**Target volume per atom of Al2O3 (R-3c): scan over biaxial strain in the (0001) plane**

We searched for the biaxial strain in the (0001) plane that brought the volume per atom of Al2O3 (R-3c) to 8.687 Å³, within 0.020 Å³, using PET-OMAD-S calculations in UPET. Only the settings -2, -1, 0, +1 and +2 % were accessible to the calculations.

A first run was made at 0 %. It gave 8.574 Å³. The next setting followed from physics: stretching a crystal usually gives it more volume. As the value was too low, we ran +1 %, which gave 8.699 Å³. This was within the tolerance, and the search ended there.